Sought is the strain along [100] under uniaxial stress at which MgAlGaO4 (Imma) has a volume per atom of 9.876 Å³ (within 0.006 Å³). Calculations with PET-OMAD-S in UPET are used for this. The runs are restricted to -2.4, -1.6, -0.8 and 0 %.

First, -1.6 % is tried. This gives 9.916 Å³.

Because stretching a crystal usually gives it more volume, a value that is too high indicates on which side the next setting should lie. The setting -2.4 % was taken and yielded 9.875 Å³.

With this, the target of 9.876 Å³ is met within the tolerance, and the search is ended.

By interpolation between runs, the exact value of 9.876 Å³ corresponds to about -2.380 %.